We next determine the thickness of a film with (110) faces that gives AlFe (CsCl type) a net spin moment per atom of 0.554 μB, within 0.020 μB, through a series of LDA calculations in FLEUR. We used structures that had previously been relaxed with PBEsol. Runs are available at 4, 6, 8 and 10.1 Å and at no other settings.

A first run at 8 Å returns 0.625 μB. This is too high, and a single run does not tell us which way to go, so we made a second run at 4 Å. It gives 0.932 μB. That step moved away from the target, so we turned around and tried 10.1 Å, which yields 0.557 μB. That result lies within the tolerance, and no further runs were needed. The search took three runs in total.